Calculations with PBE+U in the unnamed code are carried out on 8 crystals of three elements, one at a time, to find one with a longitudinal speed of sound of 4.862 km/s, within 0.100 km/s.

Earlier calculations provide the mean nearest-neighbour distance for every candidate, as summarised in the following table.

```
candidate,mean nearest-neighbour distance (Å)
ZrSiO4 (F-43m),1.688
HfGeO4 (F-43m),1.784
SiGeO4 (F-43m),1.635
SrCeO3 (P3m1),2.308
TiSiO4 (F-43m),1.662
ZrGeO4 (Cmmm),1.963
HfGeO4 (Cmmm),1.960
SnSiO4 (F-43m),1.671
```

Among crystals of three elements, a larger mean nearest-neighbour distance has mostly been found together with a lower longitudinal speed of sound in earlier results, and the search is directed accordingly.

Starting with HfGeO4 (F-43m), the result obtained is 5.917 km/s. Being above the target, this result points to a crystal with a larger mean nearest-neighbour distance. HfGeO4 (Cmmm), whose mean nearest-neighbour distance is 1.960 Å, gives 6.748 km/s. For HfGeO4 (Cmmm), the value departs from the target rather than approaching it. This indicates that other factors besides the mean nearest-neighbour distance play a role. The search goes on. Since the result exceeds the target, the next candidate should have a larger mean nearest-neighbour distance. SrCeO3, at 2.308 Å, is selected and yields 4.896 km/s. The calculation for SrCeO3 yields 4.896 km/s, which is within the tolerance. This concludes the search after three runs.